### Finding a crystal with a target ionisation energy among films that contain zinc

Out of 12 films that contain zinc, which has an ionisation energy of 6.03 eV, within 0.08 eV? I computed candidates one after another with PBEsol in GPAW 26.7.0.

The band gap of every candidate is already known from previous calculations:

| candidate | crystal structure | film | band gap (eV) |
|---|---|---|---|
| ZnCd2Te3(100) | I-4m2 | 4.5 Å | 1.98 |
| ZnS(110) | zinc blende | 9.5 Å | 2.39 |
| Zn6As3BrCl2(10-10) | P31m | 12.3 Å | 0.62 |
| CdZnS2(11-20) | – | 8 Å, S at the surface | 2.17 |
| ZnSiSbAs(11-20) | – | 8 Å, As at the surface | 0.29 |
| SrZnAsF(100) | P4/nmm | 6.1 Å | 0.52 |
| MgZn2O3(001) | Immm | 9.0 Å | 0.79 |
| ZnCdSe2(11-20) | P3m1 | 8.3 Å | 1.76 |
| TiZnO3(11-20) | R-3 | 10.1 Å | 2.57 |
| ZnGeAsP(11-20) | R3m | 3.9 Å | 1.11 |
| ZnCdO2(11-20) | R3m | 6.7 Å | 0.89 |
| SrZn2Sb2(11-20) | P-3m1 | 4.5 Å | 1.22 |

Going by past results for films that contain zinc, those with a larger band gap mostly show a higher ionisation energy, and the candidate is chosen accordingly.

1. First up: ZnCd2Te3(100), giving 5.30 eV.
2. As the value fell short of the target, ZnS(110), whose band gap is larger at 2.39 eV, was calculated next and gave 6.03 eV.

It matches 6.03 eV, which ends the search after two runs.